## The density of crystals that contain antimony: locating a target value

This example searches among 11 crystals that contain antimony. The goal is a density of 5.59 g/cm³, within 0.05 g/cm³. Each run calculates one candidate with PET-OMAD-S in UPET.

We start from the mean atomic mass, which is known for all candidates:

```
candidate,structure,mean atomic mass (u)
Al8SbAsP6,R3m,37.40
Al3In2Sb2As3,Cm,77.89
ScSnSbS4,I-4m2,59.10
Al2In2BiSbAs2,Pmm2,95.52
Ga3InSb4,Pmm2,101.38
GaSb3As3P,R3m,86.34
Ga2In2Sb3P,P3m1,95.67
SrHfSb2Te2,P4mm,127.47
Ga5In3Sb8,Pm,104.20
In6Sb3AsP2,Pmm2,99.26
GaIn2SbP2,Imm2,80.51
```

For crystals that contain antimony, earlier results link the two properties: a higher mean atomic mass mostly comes with a higher density. This tells us which candidate to try.

The search begins with Al2In2BiSbAs2, which gives 5.45 g/cm³.

Too low. We move to a higher mean atomic mass and choose In6Sb3AsP2 (99.26 u). This gives 5.45 g/cm³.

The result lies below the target. So we turn to Ga3InSb4, which has a higher mean atomic mass of 101.38 u. Its value is 5.62 g/cm³.

This crystal is the one we were looking for.